## Tuning the minimum direct gap of AgInTe2 (I-42d) by pressure

For AgInTe2 (I-42d), the minimum direct gap depends on the pressure. This search finds the pressure that gives a minimum direct gap of 1.18 eV, within 0.01 eV. The calculations are done with HSE06 in VASP 6.6.1. Runs are possible only at the following settings: 0, 1, 2, 3 and 4 GPa.

At 0 GPa, the first run gives 0.99 eV. With 2 GPa, the second run gives 1.09 eV. It is chosen because the first run, made at the end of the range, gave a value that is too low. Only one side of the range was left to search.

A linear estimate from the last two runs puts the target near 3.8 GPa. The closest setting that can be used is 4 GPa. It gives 1.18 eV. The run at 4 GPa gives 1.18 eV. This meets the target of 1.18 eV. The search took three runs.

The table that follows gives all runs in the sequence in which they were carried out.

| pressure (GPa) | minimum direct gap (eV) |
|---|---|
| 0 | 0.99 |
| 2 | 1.09 |
| 4 | 1.18 |